## Adjustment of share of Cl replaced by I to set the volume per atom of Mg2CdPCl3 (P4/mmm)

Problem: find the share of Cl replaced by I at which the volume per atom of Mg2CdPCl3 (P4/mmm) reaches 22.08 Å³ within 0.40 Å³. The volume per atom is calculated with PBE in VASP. The set of permitted settings is restricted to 0, 16.7, 66.7, 83.3 and 100 %.

At 16.7 % the calculation yields 23.05 Å³. Result above target, direction unknown. Second run at 66.7 %: 27.00 Å³. Assuming a straight line through the last two results, the target lies near 4 %. The run is made at the closest available setting, 0 %, and gives 21.93 Å³. The deviation from 22.08 Å³ is within the tolerance. The search is complete after three runs.